Determination of the strain along [010] under uniaxial stress that gives Li2ScTaS4 (P2/m) the required mean nearest-neighbour distance

At which strain along [010] under uniaxial stress does Li2ScTaS4 (P2/m) attain a mean nearest-neighbour distance of 2.530 Å, within a tolerance of 0.001 Å? Calculations with PET-MAD-S 1.6 in UPET are used to answer this. Calculations are available only at the following settings: -3, -1.5, 0, +1.5 and +3 %.

At +3 %, the starting point, the calculation returns 2.539 Å.

At this stage the result is too high. It is known that stretching a crystal usually moves its atoms apart. The search therefore moves to +1.5 %, where the calculated value is 2.537 Å.

Fitting a straight line to the two most recent runs gives an estimate of about -3.7 %. The nearest setting that can be used is -3 %, where the result is 2.524 Å.

On a linear estimate from the last two runs, the target lies near -0.9 %. The closest setting available is -1.5 %, and the result there is 2.530 Å.

This value agrees with the target of 2.530 Å within the tolerance, so no further run is required.